Looking for the shear strain between [001] and [110] that gives SrSe (rock salt) a band gap of 2.982 eV (within 0.004 eV). Using HSE06@PBE in GPAW 26.7.0. Crystal structures: relaxed with LDA first. The values here were calculated on those. The available settings are 0, +1.2, +2.4 and +3.6 %. Nothing in between can be run.

At 0 % the value is 3.011 eV. Too high at the first run, which sat at the edge of the settings. So we can only go one way. The next run uses +2.4 %. Result: 2.955 eV. A line through the last two points hits the target near +1.2 %. Closest option is +1.2 %. Got 2.984 eV. That is within the tolerance. We stop here.